The minimum direct gap of Mg2VGaP4 (I-4) depends on the biaxial strain in the (100) plane. The aim is a value of 0.69 eV, within 0.01 eV. The runs use r2SCAN in the unnamed plane-wave code. Calculations are available only at -1, 0, +1 and +2 %.

The search starts at 0 %. The result is 0.73 eV. The target is lower than this. To learn which way to go, a second run is made at -1 %. It yields 0.75 eV. The straight line through the last two points gives +2.0 %. The nearest possible setting is +2 %. There the value is 0.62 eV. The target lies between the results at 0 % and +2 %. The next run is at +1 %, between the two. It gives 0.67 eV. Between 0 % and +1 % there is no further setting. Their results enclose the target of 0.69 eV. Neither lies within the tolerance. +1 % is closest, with 0.67 eV. The target would be reached at about +0.7 % on a straight line.